PbTe (rock salt): lattice parameter a against share of Te replaced by S

For PbTe (rock salt), the lattice parameter a should be 6.154 Å, within 0.030 Å. Which share of Te replaced by S gives this? PW91 calculations in GPAW are used to find out. The choice of setting is limited to 0, 25, 50, 75 and 100 %.

The first run is at 50 %. It gives 6.306 Å.

This is too high. One run does not show which way to go. So a second run is made at 0 %. It gives 6.548 Å.

The last two runs give a straight line. It reaches the target at about 81 %. We run at 75 %, the nearest setting, and get 6.163 Å.

The result is close enough to 6.154 Å. The search ends after three runs.